The question was which of 9 point defects in crystals that contain tin reaches a maximum gap near the Fermi level of 0.96 eV within 0.09 eV, and we answered it by calculating one candidate at a time with r2SCAN in VASP.

Earlier calculations provide the change in volume per atom for the candidates, as summarised in the table.

```
candidate   crystal structure                      defect  change in volume (%)
Cu2ZnSnSe4                I-4  Ru-doped, cell of 32 atoms                  -2.3
Cd2GeSn2O8               C2/m   V-doped, cell of 26 atoms                  -2.5
Si2Ge3SnN8                 Pm  Al-doped, cell of 28 atoms                   0.6
Si2GeSnO8                Cmm2                     6.25% H                   1.7
Si3Ge4Sn                 Pmm2                    6.25% As                   0.1
BeSnAs2                 I-42d                      10% In                  -0.2
Si3Sn3N8                  P-6   S-doped, cell of 28 atoms                   6.5
SrAlSnH                  P3m1   P-doped, cell of 36 atoms                  -1.9
ZrSn3O8                  Immm  In-doped, cell of 24 atoms                   1.5
```

For point defects in crystals that contain tin, earlier results show a larger maximum gap near the Fermi level mostly where the change in volume per atom is larger, so this trend guides the search.

The search began with V-doped Cd2GeSn2O8, with a result of 0.86 eV. As this falls short of the target, we moved to Ru-doped Cu2ZnSnSe4, a crystal with a larger change in volume per atom (-2.3 %), which gives 0.38 eV. Against the rule of thumb, Ru-doped Cu2ZnSnSe4 took the value further from the target, which shows that the change in volume per atom alone does not decide the outcome. The search went on. Since the result is too low, we chose BeSnAs2 with 10% In, whose change in volume per atom is larger at -0.2 %, and obtained 1.00 eV. That is close enough to the target, 0.96 eV, and the search ends with this crystal after three runs.